### Selecting a crystal by ionisation energy from films that contain magnesium

Among 10 films that contain magnesium, we look for one whose ionisation energy equals 3.83 eV, within 0.09 eV, calculating one candidate after another with WC in GPAW 26.7.0. Before these calculations, we relax all crystal structures with r2SCAN.

Earlier calculations provide the following values of the band gap for the candidates.

\begin{tabular}{lrrr}
\hline
candidate & crystal structure & film & band gap (eV) \\
\hline
MgZnSeS(11-20) & P3m1 & 10.0 Å & 2.42 \\
MgPbSe2(11-20) & R-3m & 4.1 Å & 2.21 \\
MgHgTeSe(11-20) & R3m & 4.4 Å & 2.09 \\
MgGeO3(001) & Pnma & 7.4 Å & 1.87 \\
Mg2Si(110) & antifluorite & 9.0 Å & 0.47 \\
MgBeHgS3(11-20) & P3m1 & 5.8 Å & 2.08 \\
MgHg2S3(11-20) & P3m1 & 8.2 Å & 1.36 \\
MgZnO2(010) & Pmc2\_1 & 16.8 Å & 1.66 \\
Mg2Ge(111) & antifluorite & 11.0 Å & 0.43 \\
MgHg2Te3(100) & I-4m2 & 4.6 Å & 1.63 \\
\hline
\end{tabular}

Earlier results for films that contain magnesium show that those with a larger band gap mostly have a higher ionisation energy. This guides the choice of the next candidate.

A calculation on MgHg2Te3(100) opens the search and returns 5.26 eV. Since the value is too high, the next choice is Mg2Si(110), with a smaller band gap of 0.47 eV. The calculation returns 3.83 eV. The search therefore ends with this crystal as the one sought.